## Maximum zone-centre phonon frequency without LO shift of TaGa (Cmmm) as a function of strain along [010] under uniaxial stress

We want the strain along [010] under uniaxial stress at which TaGa (Cmmm) has a maximum zone-centre phonon frequency without LO shift of 189.1 cm⁻¹, with a tolerance of 0.8 cm⁻¹. Each run is a MACE-MPA-0 calculation in MACE. For this question, the set of allowed settings is fixed: -3, -1.5, 0, +1.5 and +3 %.

Starting at 0 %, the calculation gives 195.6 cm⁻¹. The result is too high, and one point does not give a direction. A second run at +3 % gives 202.9 cm⁻¹.

The linear estimate from the last two runs is about −2.7 %. At −3 %, the nearest available setting, the result is 187.2 cm⁻¹. Between −3 % and 0 % the result passes the target. The run at −1.5 %, inside this range, gives 191.2 cm⁻¹. Settings −3 % and −1.5 % bracket the target of 189.1 cm⁻¹, yet both results lie outside the tolerance, and no setting exists between them. The best available result is therefore 187.2 cm⁻¹, obtained with −3 %. Drawing a straight line between the two results gives about −2.3 % as the point where the target would be reached.